### Searching crystals that contain indium for a target maximum zone-centre phonon frequency without LO shift

Can one of 13 crystals that contain indium reach a maximum zone-centre phonon frequency without LO shift of 658 cm⁻¹? A match within 20 cm⁻¹ counts. We test candidates one after another with MACE-MPA-0, run in MACE.

Earlier calculations supply one number per candidate: its mean nearest-neighbour distance. The table gives these numbers.

```json
[
  {"candidate": "InBPN (Pmc2_1)", "mean nearest-neighbour distance (Å)": 1.8657},
  {"candidate": "CaIn3 (Cu3Au type)", "mean nearest-neighbour distance (Å)": 3.3446},
  {"candidate": "In3Au8Bi (P-6m2)", "mean nearest-neighbour distance (Å)": 2.8414},
  {"candidate": "BaHfIn2O6 (P4/mmm)", "mean nearest-neighbour distance (Å)": 2.2229},
  {"candidate": "GaInAg2O4 (C2/m)", "mean nearest-neighbour distance (Å)": 2.0791},
  {"candidate": "GaInBSb3 (Cm)", "mean nearest-neighbour distance (Å)": 2.5203},
  {"candidate": "Ga2In5Sb7 (R3m)", "mean nearest-neighbour distance (Å)": 2.7874},
  {"candidate": "InSnTe2 (P4/mmm)", "mean nearest-neighbour distance (Å)": 3.1733},
  {"candidate": "AlIn2As2P (Imm2)", "mean nearest-neighbour distance (Å)": 2.4940},
  {"candidate": "Ga4InAs5 (R3m)", "mean nearest-neighbour distance (Å)": 2.5010},
  {"candidate": "LiInTe2 (P3m1)", "mean nearest-neighbour distance (Å)": 2.7525},
  {"candidate": "In2Fe4Co (R-3m)", "mean nearest-neighbour distance (Å)": 2.5259},
  {"candidate": "Sc3In2N5 (R3m)", "mean nearest-neighbour distance (Å)": 2.1353}
]
```

A rule of thumb guides the next pick. In earlier results for crystals that contain indium, those with a larger mean nearest-neighbour distance mostly have a lower maximum zone-centre phonon frequency without LO shift. The first candidate is In3Au8Bi. Its maximum zone-centre phonon frequency without LO shift comes out at 143 cm⁻¹. That falls short. Next is InBPN, whose mean nearest-neighbour distance is smaller at 1.8657 Å. The calculation yields 660 cm⁻¹. That is close enough to 658 cm⁻¹. The search among the crystals ends here.